Target: a band gap of 1.949 eV for TiO2 (I4_1/amd), with a tolerance of 0.010 eV. The setting to vary is the biaxial strain in the (001) plane, and the calculations use LDA in FLEUR. These calculations start from structures that had already been relaxed with PBEsol. The settings available for the runs are 0, +1, +2 and +3 %, and no others.

We start at 0 % and get 2.040 eV.

The value from the first run, made at the extreme setting, is too high. With only one direction left, we take +2 % next. The result is 1.861 eV.

A linear estimate based on the last two runs gives +1.0 %. Next is +1 %, the closest available setting, with a result of 1.946 eV.

The result matches the target within the tolerance, so we stop here.